Biaxial strain in the (001) plane required for a target density in Ga3In2As5 (Imm2)

Calculations with MACE-MPA-0 in MACE determine the biaxial strain in the (001) plane at which Ga3In2As5 (Imm2) has a density of 5.118 g/cm³, to within 0.005 g/cm³. The available settings are limited to 0, +1, +2 and +3 %.

At 0 % the result is 5.183 g/cm³.

The result so far is too high, and stretching a crystal usually lowers its density. This points to +2 %, which gives 5.115 g/cm³. This meets the target of 5.118 g/cm³ within tolerance, so no further runs are needed.